## Finding the biaxial strain in the (001) plane that gives NiIrGe2 (Pmn2_1) a set density

At which biaxial strain in the (001) plane does NiIrGe2 (Pmn2_1) reach a density of 10.916 g/cm³, within 0.008 g/cm³? PET-OMat-S calculations in UPET answer this. The search is restricted to the settings -0.5, 0, +0.5 and +1 %.

The first run, at 0 %, gives 10.931 g/cm³. Because stretching a crystal usually lowers its density, a value that is too high calls for +0.5 %. Result: 10.893 g/cm³. Neither 0 % nor +0.5 %, adjacent settings whose results straddle 10.916 g/cm³, is within the tolerance. The nearer result is that of 0 %, 10.931 g/cm³, and interpolating between the two gives roughly +0.20 %.